**A search over the biaxial strain in the (110) plane for a given minimum direct gap of TiO2 (I4_1/amd)**

For TiO2 (I4_1/amd), the question was which biaxial strain in the (110) plane would bring the minimum direct gap to 3.844 eV, within 0.020 eV. Runs with G0W0@PBE in VASP were made to settle it. The structures used here had first been relaxed with a different method, PBEsol. Only -3, -2, -1 and 0 % were open to calculation, so the answer had to be chosen from among these values.

The search started with a run at 0 %, which gave 3.944 eV. With the first run at the end of the available range and its result too high, every remaining candidate lay on one side. We took -1 % next and obtained 3.924 eV. The last step went the right way but not far enough, so the next run was made further on, at -3 %. It gave 3.801 eV. From the last two runs, a linear estimate put the target at about -2.3 %. The nearest setting we could use was -2 %. It gave 3.878 eV. Between -3 % and -2 % there were no further settings to try. The target, 3.844 eV, lay between their results, and both missed it by more than the tolerance. The closest result was 3.878 eV, from -2 %. A linear interpolation reached the target at about -2.4 %.